From 10 crystals of two elements, a crystal is to be identified whose minimum direct gap is 0.814 eV, within 0.080 eV. The minimum direct gap is obtained one candidate at a time from PBE calculations in CP2K. Before these calculations, the structures were relaxed with PBEsol. The mean atomic mass is known for every candidate and is given in the following table.

```
candidate        mean atomic mass (u)
Si3Ge (C2/m)                       39
Si5Sn (I-4m2)                      43
SiGe (P3m1)                        50
Si3N4 (P31c)                       20
CdS (P6_3mc)                       72
Zr3N4 (I-43d)                      47
CoF2 (rutile)                      32
TiO2 (I4_1/amd)                    27
BP (wurtzite)                      21
Nb2O5 (C2/m)                       38
```

The choice is guided by earlier results for crystals of two elements: where the mean atomic mass is higher, the minimum direct gap mostly takes a smaller value.

The first crystal calculated is Si3Ge, with a result of 0.982 eV. To lower the result, the search moves to a higher mean atomic mass: Zr3N4, with 47 u, gives 1.691 eV. Against the rule of thumb, the result for Zr3N4 lies further from the target. Evidently the mean atomic mass does not account for everything, and the search goes on. As the value exceeds the target, the next candidate should have a higher mean atomic mass. This is SiGe, at 50 u, which gives 0.768 eV. This crystal is therefore the one sought, and the search ends.